The target is an electron mean free path at 300 K of 8.10 nm, within 0.60 nm. There are 16 crystals that contain aluminium to choose from. Each is calculated in turn with PBEsol in the unnamed code. The Drude plasma energy of every candidate is known from earlier calculations. We list them below.

```json
[
  {"candidate": "TaAlCoNi", "structure": "P4mm", "Drude plasma energy (eV)": 4.8},
  {"candidate": "SrAl4", "structure": "I4/mmm", "Drude plasma energy (eV)": 4.4},
  {"candidate": "AlCu2", "structure": "Cmcm", "Drude plasma energy (eV)": 7.8},
  {"candidate": "AlCu2Pt", "structure": "P-3m1", "Drude plasma energy (eV)": 6.5},
  {"candidate": "TaAl3Ni2", "structure": "P4/mmm", "Drude plasma energy (eV)": 4.8},
  {"candidate": "Ti2AlRu", "structure": "P4/mmm", "Drude plasma energy (eV)": 3.6},
  {"candidate": "TaAlCoRh", "structure": "P4mm", "Drude plasma energy (eV)": 5.3},
  {"candidate": "TaAl2Ru3", "structure": "P4/mmm", "Drude plasma energy (eV)": 4.9},
  {"candidate": "BaAlSi", "structure": "P-6m2", "Drude plasma energy (eV)": 3.4},
  {"candidate": "AlCuAg2", "structure": "P3m1", "Drude plasma energy (eV)": 7.2},
  {"candidate": "BaAl4", "structure": "I4/mmm", "Drude plasma energy (eV)": 3.9},
  {"candidate": "Al3RhRu2", "structure": "Cmmm", "Drude plasma energy (eV)": 6.2},
  {"candidate": "AlCuWMo", "structure": "F-43m", "Drude plasma energy (eV)": 5.4},
  {"candidate": "V2AlC", "structure": "R3m", "Drude plasma energy (eV)": 4.1},
  {"candidate": "TiAlAg", "structure": "I4mm", "Drude plasma energy (eV)": 3.7},
  {"candidate": "AlNi", "structure": "WC type", "Drude plasma energy (eV)": 6.2}
]
```

Earlier results for crystals that contain aluminium show a trend. Those with a higher Drude plasma energy mostly have a longer electron mean free path at 300 K. We use this to guide the choice.

We start with TaAl2Ru3, which gives 17.01 nm.

Too high. A crystal with a lower Drude plasma energy is next. Ti2AlRu has 3.6 eV and gives 2.09 nm.

The last two results, on a straight line, put the target near 4.1 eV in Drude plasma energy. The nearest remaining candidate, V2AlC (4.1 eV), gives 8.08 nm.

The value fits the target within the tolerance. The search ends after three runs.